In this exercise, the elastic constant C33 of 12 crystals that contain magnesium is calculated candidate by candidate with PBEsol in the unnamed code, until one is found at 67 GPa within 7 GPa.

Earlier work has established the volume per atom of all candidates. The values are as follows.

| candidate | structure | volume per atom (Å³) |
|---|---|---|
| MgZnGeSnO6 | R3 | 10.64 |
| MgPb2Br6 | P-31m | 31.60 |
| MgSiP2 | I-42d | 20.71 |
| MgHfSi | P6_3/mmc | 17.33 |
| Mg2Pt3O8 | P6_3mc | 11.32 |
| Mg2CdHgTe4 | P3m1 | 33.88 |
| LaMg2Ge2 | P-3m1 | 24.49 |
| Mg2GeO4 | P-3m1 | 11.05 |
| Mg2AsI | P3m1 | 31.24 |
| NaMgAs | P4/nmm | 22.75 |
| Mg8Te3Se4S | R-3m | 21.96 |
| MgZnSn2O6 | R3 | 11.38 |

Among crystals that contain magnesium, a larger volume per atom has mostly gone together with a lower elastic constant C33 in earlier results. We use this tendency to choose among the candidates. The first calculation, for MgZnGeSnO6, yields an elastic constant C33 of 225 GPa. As the result is too high, we proceed to NaMgAs, whose volume per atom of 22.75 Å³ is larger. The calculation gives 66 GPa. The result matches the target of 67 GPa within the tolerance, so this is the crystal we were looking for.